To find a maximum atomic spin moment of 3.527 μB within 0.100 μB among 11 crystals of space group P3m1, the candidates are calculated one by one with PBEsol in VASP. Earlier calculations give the volume per atom of each candidate, listed in the following table.

| candidate | volume per atom (Å³) |
|---|---|
| Mn3PtRu2Sb3 | 18.3 |
| MnCrAsP | 13.7 |
| Mn2NiSe2S | 16.0 |
| CoAg | 13.7 |
| EuZn2SbP | 21.9 |
| MnCrSbP | 15.6 |
| FeNi4Pt | 11.6 |
| MgMnTe2 | 32.0 |
| Co3PdPt2 | 13.0 |
| AlCo3Cu4 | 11.4 |
| MnCrBiP | 16.6 |

For crystals of space group P3m1, earlier results indicate that the volume per atom and the maximum atomic spin moment mostly rise together: a larger volume per atom tends to accompany a larger maximum atomic spin moment. The choice of candidates follows this.

Starting with Co3PdPt2, the maximum atomic spin moment is found to be 1.926 μB.

To raise the value, the next candidate is Mn3PtRu2Sb3, with a larger volume per atom of 18.3 Å³. Its result is 3.504 μB.

This is the crystal that was looked for, and the search ends.